Task: find the share of K replaced by Na at which the density of K2TeO3 (P-3) reached 3.95 g/cm³, within 0.03 g/cm³. Calculations were run with PBEsol in GPAW 26.7.0. Only the settings 0, 25, 50, 75 and 100 % were available for runs.

The series began at 25 %, with a result of 3.78 g/cm³.

Since the value was too low and one run gave no direction, the next run was placed at 75 %. Result: 3.96 g/cm³.

The result lay within the tolerance, so the search stopped there.

An interpolation between the runs put the exact value of 3.95 g/cm³ at about 72.2 %.